Which biaxial strain in the (100) plane gives the wanted band gap for NaBF4 (Cmcm)

Target: a band gap of 10.38 eV for NaBF4 (Cmcm), within 0.01 eV. I vary the biaxial strain in the (100) plane and calculate with HSE06@PBE, using GPAW. Before computing the values, I relaxed the structures with PBEsol. I have no settings other than -0.5, 0, +0.5 and +1 % to work with.

Starting point 0 %. Result: 10.34 eV. Too low, direction unknown. I try −0.5 % and get 10.38 eV. That is within the tolerance, so I stop here.